**Which of the crystals of three elements has the wanted effective electron mass**

Which of these 11 crystals of three elements has an effective electron mass of 0.317 mₑ, within 0.020 mₑ? I answered this with PBEsol calculations in VASP, one candidate after another. Before these calculations I relaxed the structures with PBE. I list the minimum direct gap of each candidate here, as known from earlier calculations.

| candidate | structure | minimum direct gap (eV) |
|---|---|---|
| Lu2Si2O7 | C2/m | 4.6 |
| ScInO3 | R-3 | 3.2 |
| Ba2SnS4 | Ama2 | 2.3 |
| Mg4HgO5 | R-3m | 1.2 |
| ZrHf3O8 | Cmmm | 3.6 |
| BaSnF6 | R-3 | 5.6 |
| MgZn3O4 | P-43m | 1.2 |
| Sr3CdF8 | Pm-3m | 4.7 |
| BaPtF6 | R-3 | 2.6 |
| Tl3ICl2 | P-6m2 | 2.0 |
| Zr2GeO6 | C222 | 4.6 |

For crystals of three elements, earlier results suggest that the effective electron mass is mostly larger when the minimum direct gap is larger. I pick the next candidate with this in mind.

I start with MgZn3O4, which gives 0.193 mₑ. That is too low, so I take a crystal with a larger minimum direct gap: Tl3ICl2, with 2.0 eV. It gives 0.264 mₑ. Going by a straight line through the last two results, the target lies near a minimum direct gap of 2.6 eV. The closest remaining candidate is BaPtF6, at 2.6 eV, which gives 2.603 mₑ. Drawing a straight line through the two most recent results, the target corresponds to a minimum direct gap of roughly 2.0 eV. Of the candidates left, Ba2SnS4 (2.3 eV) is nearest, and its result is 0.445 mₑ. The search did not reach 0.317 mₑ. Based on what I have computed and on the rule behind the search, the minimum direct gap should be somewhere between 2.0 eV and 2.3 eV. None of the untested candidates lies in that range. My closest result is 0.264 mₑ, which I obtained for Tl3ICl2.